## Determination of the biaxial strain in the (110) plane that yields a prescribed minimum direct gap in AlAs (zinc blende)

A sequence of runs with PBE in VASP is carried out to identify the biaxial strain in the (110) plane at which the minimum direct gap of AlAs (zinc blende) equals 1.464 eV within 0.020 eV. The settings considered here are restricted to -0.75, 0, +0.75 and +1.5 %.

The search is begun at -0.75 %, where 1.803 eV is found. Since the result at the outermost setting already exceeded the target, only settings on one side were left. The calculation was then repeated with 0 %, which gave 1.765 eV. The last step went in the right direction but not far enough, so +1.5 % is tried next. It gives 1.475 eV. With 1.475 eV at +1.5 %, the target is met within the tolerance.